Screening of point defects in crystals that contain palladium for a chosen change in volume per atom

Which of 11 point defects in crystals that contain palladium reaches a change in volume per atom of -0.991 %? A deviation of up to 0.090 % is accepted. The candidates are calculated one after the other, using HISS in the unnamed code.

For each candidate, the distance to the site's neighbours was calculated earlier. The table below collects these values.

| candidate | crystal structure | defect | mean distance to neighbours (Å) |
|---|---|---|---|
| PdTe2 | CdI2 type | Ni-doped, cell of 27 atoms | 2.5769 |
| Pd | fcc | 6.25% Re | 2.6974 |
| BaZnPdSb2 | P4/nmm | Bi-doped, cell of 30 atoms | 2.8390 |
| Ti2PdPt9 | P4/mmm | Cu-doped, cell of 24 atoms | 2.7039 |
| AgPd2Sn | P4/mmm | Au-doped, cell of 32 atoms | 2.8620 |
| Au2PdSn3 | R-3c | 16.7% Ga | 2.6888 |
| Ti3Pd5 | P4/mmm | Hf-doped, cell of 32 atoms | 2.9531 |
| CuPd2Sn | P4/mmm | 25% Pb | 2.8364 |
| PdPt2 | I4/mmm | Ga-doped, cell of 27 atoms | 2.7277 |
| In7Pd3 | Im-3m | Au-doped, cell of 40 atoms | 2.8590 |
| AlPd | P2_13 | Pt-doped, cell of 32 atoms | 2.7789 |

Guide for the search: earlier results for point defects in crystals that contain palladium. In these, the change in volume per atom is mostly larger where the distance to the site's neighbours is larger. The first candidate is Pt-doped AlPd. Its change in volume per atom comes out as -0.031 %. Since the value is too high, Au2PdSn3 with 16.7% Ga follows. Its distance to the site's neighbours of 2.6888 Å is smaller. The calculation gives -2.771 %. The last two results define a straight line. It reaches the target near a distance to the site's neighbours of 2.7473 Å. Ga-doped PdPt2 is the nearest candidate left, at 2.7277 Å. It gives -0.327 %. Linear estimate: distance to the site's neighbours of about 2.7171 Å. Nearest remaining candidate: Cu-doped Ti2PdPt9, at 2.7039 Å. Result: -0.672 %. By a straight line through the last two points, the target needs a distance to the site's neighbours of about 2.6819 Å. Of the remaining crystals, Pd with 6.25% Re is closest with 2.6974 Å. It yields -1.047 %. The condition is fulfilled by this crystal. No further candidates are examined.